Problem: find one of 8 crystals of space group R3 that contain oxygen with a Debye temperature of 532.46 K, allowing 7.00 K. Calculations use PBEsol in the unnamed plane-wave code, one candidate at a time. From earlier calculations, the candidates have the following mean nearest-neighbour distance:

| candidate | mean nearest-neighbour distance (Å) |
|---|---|
| MgSc2HfO6 | 2.04 |
| Li2TaNbO6 | 1.93 |
| MgHfAl2O6 | 1.91 |
| MgZnGe2O6 | 1.90 |
| HfZn2SiO6 | 1.86 |
| LiTaNbAgO6 | 1.97 |
| MgZnSi2O6 | 1.82 |
| MgZnSn2O6 | 2.04 |

Among crystals of space group R3 that contain oxygen, a larger mean nearest-neighbour distance mostly goes with a lower Debye temperature, according to earlier results. The search uses this rule.

Start with MgZnSi2O6. The result is 758.02 K.

This result is too high. A crystal with a larger mean nearest-neighbour distance is tried next. That is LiTaNbAgO6, with a mean nearest-neighbour distance of 1.97 Å. It gives 408.14 K.

This is too low, so a crystal with a smaller mean nearest-neighbour distance is tried next: MgZnGe2O6, whose mean nearest-neighbour distance is 1.90 Å. It gives 590.04 K.

The value exceeds the target, so the choice moves to a larger mean nearest-neighbour distance. Li2TaNbO6 (1.93 Å) gives 536.38 K.

The result meets the target of 532.46 K, so this is the crystal that was looked for.